This section reports on a search for the biaxial strain in the (0001) plane at which WN (wurtzite) attains a density of 14.20 g/cm³, with a tolerance of 0.03 g/cm³. All runs use PBE in SIESTA. Runs are possible at -3.6, -2.4, -1.2 and 0 % and at no other settings.

The initial run was made at -1.2 % and produced 13.97 g/cm³.

The value obtained so far is too low. Since stretching a crystal usually lowers its density, the next run was made at -2.4 %, which gives 14.20 g/cm³. This lies within the tolerance of the target, and the search is concluded after two runs.